The aim is to find, among 11 crystals of space group P4mm, one whose formation energy is -2.3289 eV/atom within 0.0700 eV/atom. Candidates are done one at a time, with rev-vdW-DF2 in VASP. The mean atomic mass of each candidate is listed below. These values are already known.

```
candidate   mean atomic mass (u)
Zn3CuGe2O6                  41.7
Ni2SeS                      57.1
Ge4TeSe3                    81.9
Ta4PI                      146.9
Sb4PI                      107.5
MgZnSnO3                    42.7
GaInPI                      85.6
Zn2GeSn3O6                  54.6
ZnCdPb2O4                   82.0
ScFeO3                      29.8
GeSnTe2                    111.6
```

In crystals of space group P4mm, mean atomic mass and formation energy mostly rise together, according to earlier results. So a higher mean atomic mass points to a higher formation energy. This guides the choice. First comes GeSnTe2, with a formation energy of 0.0297 eV/atom. That is too high. The next candidate has a lower mean atomic mass. It is ScFeO3, at 29.8 u, and it gives -2.2883 eV/atom. This is the crystal sought. The search took two runs.